For AlGa3In2As6 (Cm), we look for the biaxial strain in the (001) plane at which the minimum direct gap equals 0.322 eV within a tolerance of 0.008 eV. The answer is found by running PBE+D3(BJ) calculations in SIESTA 5.4.2 at several settings. The geometries come from an earlier relaxation with PBEsol and were kept as they were for the present calculations. Because runs are possible only at 0, +0.5, +1 and +1.5 %, any setting outside this list lies beyond what the data set can address.

Starting at +0.5 %, the value obtained is 0.304 eV. Being too low, this first value calls for a second run to find the direction. At +1 % the result is 0.243 eV.

The last step went the wrong way, so the next run is made on the other side, at 0 %, and gives 0.324 eV. As this lies within the tolerance of the target, the search ended at this point.